We search 15 films that contain molybdenum for a surface energy of 2.9 J/m², allowing 0.1 J/m². The candidates are calculated one after another with SevenNet-0, using SevenNet. We begin from earlier calculations, which give the following mean nearest-neighbour distance for the candidates.

| candidate | crystal structure | film | mean nearest-neighbour distance (Å) |
|---|---|---|---|
| MoGeO4(010) | Cmmm | 10.1 Å | 1.913 |
| TiMo(010) | Cmmm | 7.0 Å | 2.693 |
| WMo2(001) | Fmmm | 13.3 Å | 2.669 |
| MoO2(100) | P4_2/mnm | 4.7 Å | 1.980 |
| MoC(10-10) | NiAs type | 5.0 Å | 2.110 |
| CrMoB2(110) | I4_1md | 6.4 Å | 1.989 |
| FeMo2(001) | Fmmm | 19.3 Å | 2.516 |
| NiMo3(111) | Cu3Au type | 8.8 Å | 2.617 |
| W2MoSi6(001) | C222 | 19.8 Å | 2.537 |
| TaNbW2Mo2(010) | Amm2 | 6.8 Å | 2.710 |
| NbMoCN(11-20) | P3m1 | 4.4 Å | 2.109 |
| VMo2Si5Ge(010) | Cm | 4.5 Å | 2.491 |
| WMo2Si6(001) | C222 | 13.2 Å | 2.527 |
| TiMoN2(10-10) | P-3m1 | 7.4 Å | 2.067 |
| WMo5(100) | C2/m | 15.4 Å | 2.580 |

Earlier results for films that contain molybdenum show that those with a larger mean nearest-neighbour distance mostly have a higher surface energy. This guides the choice.

We begin with TiMoN2(10-10). Its surface energy comes out as 1.2 J/m².

Too low. A larger mean nearest-neighbour distance should help, so the next candidate is TaNbW2Mo2(010), with a mean nearest-neighbour distance of 2.710 Å. It gives 2.9 J/m².

The search is therefore complete after two runs, and this crystal is the answer.